Using PBEsol in GPAW 26.7.0, we searched for the share of O replaced by Se at which the density of MgO (rock salt) came to 3.69 g/cm³, within 0.03 g/cm³. The only settings at which runs could be carried out were 0, 25, 75 and 100 %.

The first setting tried was 75 %, and the result was 4.04 g/cm³. The value was above the target. Since one run could not show the direction, a second run was made at 100 %, which gave 4.24 g/cm³. A linear estimate from the last two runs put the target at about 31 %. The closest setting available was 25 %, and the run there gave 3.70 g/cm³. The result was within the tolerance, and the search ended here after three runs.